Zn2GeSnN4 (Pc): the density as a function of the strain along [100] under uniaxial stress

This search looks for the strain along [100] under uniaxial stress at which the density of Zn2GeSnN4 (Pc) equals 6.04 g/cm³, with a tolerance of 0.01 g/cm³. The calculations are done with PET-OMat-S in UPET. The accessible settings are limited to -2, -1, 0, +1 and +2 %.

At 0 %, the starting point, the result is 6.12 g/cm³. It is established that stretching a crystal usually lowers its density. With the value so far too high, the search continues at +1 %. The result is 6.08 g/cm³. By a linear estimate from the two most recent runs, the target lies at about +2.0 %. At +2 %, the nearest available setting, the result is 6.04 g/cm³. This meets the tolerance. The search is complete.